Our aim was to find a candidate among 11 crystals with the rock-salt structure with a minimum direct gap within 0.200 eV of 4.033 eV. The calculations were done one crystal at a time in FLEUR with LDA (VWN). We did not relax the structures in this step. They had already been relaxed with PBEsol. To guide the search, the table shows the known mean atomic mass of each candidate.

| candidate | mean atomic mass (u) |
|---|---|
| RbF | 52.23 |
| GeTe | 100.11 |
| NaF | 20.99 |
| MgO | 20.15 |
| PbS | 119.63 |
| KCl | 37.27 |
| AlN | 20.49 |
| PbTe | 167.40 |
| SrS | 59.84 |
| ZnO | 40.69 |
| LiF | 12.97 |

For crystals with the rock-salt structure, a higher mean atomic mass usually goes along with a smaller minimum direct gap, based on earlier results. This helped us choose the next candidate.

The first candidate is ZnO, and its minimum direct gap comes out as 2.323 eV. Since this is too low, the next candidate should have a lower mean atomic mass. We chose LiF (12.97 u) and got 8.991 eV. A linear estimate based on the last two results gives a mean atomic mass of about 33.58 u. Of the remaining crystals, KCl is closest at 37.27 u, and its result is 4.818 eV. That is where we had to stop. Our results and the search rule point to a mean atomic mass somewhere between 37.27 u and 40.69 u, and none of the candidates left on the list sits in that range. KCl came closest, with 4.818 eV.